# The mean nearest-neighbour distance of crystals of space group P-6m2: locating a crystal with a wanted value

Among 9 crystals of space group P-6m2, the one with a mean nearest-neighbour distance of 1.93 Å is to be found, to within 0.03 Å. The candidates are calculated one at a time in the unnamed code with PBEsol.

The mean atomic mass of each candidate is already known and is listed in the following table.

<table>
<tr><th>candidate</th><th>mean atomic mass (u)</th></tr>
<tr><td>Ru3Mo</td><td>99.8</td></tr>
<tr><td>ScZn2Te3F</td><td>82.5</td></tr>
<tr><td>TiTaSi2</td><td>71.2</td></tr>
<tr><td>K3Li3Bi2</td><td>69.5</td></tr>
<tr><td>Ag2AuSn</td><td>132.9</td></tr>
<tr><td>ZrTiN2</td><td>41.8</td></tr>
<tr><td>Ti2Ta2VN5</td><td>57.9</td></tr>
<tr><td>Y2CoNiO6</td><td>39.1</td></tr>
<tr><td>MgIn2SnO6</td><td>46.9</td></tr>
</table>

For crystals of space group P-6m2, the mean atomic mass and the mean nearest-neighbour distance have mostly risen together in earlier results: a higher mean atomic mass went with a larger mean nearest-neighbour distance. The next candidate is chosen on this basis. To begin with, the mean nearest-neighbour distance of MgIn2SnO6 is calculated. It is 2.03 Å. A lower mean atomic mass should bring the value down, so Y2CoNiO6 is chosen, with 39.1 u. Its result is 1.93 Å. With this crystal the target is reached, so no further candidates need to be calculated.